Among 11 crystals of space group P-4m2, the aim is to find a crystal with an effective electron mass of 0.39 mₑ, within 0.03 mₑ. Each candidate is calculated in turn, using r2SCAN in VASP. The table below lists the band gap of each candidate, as known from earlier calculations.

```
candidate       band gap (eV)
GaBP2                   0.689
AlInAs2                 1.197
TaBiO4                  1.438
Cd6Te5S                 1.069
Cs3RbAg2Bi2F12          3.050
LiIn3Sb2Te2             0.575
CsKCdSe2                1.247
GaAl3N4                 3.817
YAl2Ga3N6               2.075
CdPbS2                  1.431
In2AsP                  0.524
```

The choice is guided by earlier results for crystals of space group P-4m2, where the effective electron mass is mostly larger when the band gap is larger.

Beginning with CsKCdSe2, the workflow obtains an effective electron mass of 0.29 mₑ. The result falls short of the target, so the search moves to TaBiO4, whose band gap of 1.438 eV is larger. It gives 0.87 mₑ. Since the result lies above the target, a crystal with a smaller band gap is taken next: CdPbS2, at 1.431 eV, which gives 0.37 mₑ. This crystal satisfies the target within the tolerance, which ends the search after three runs.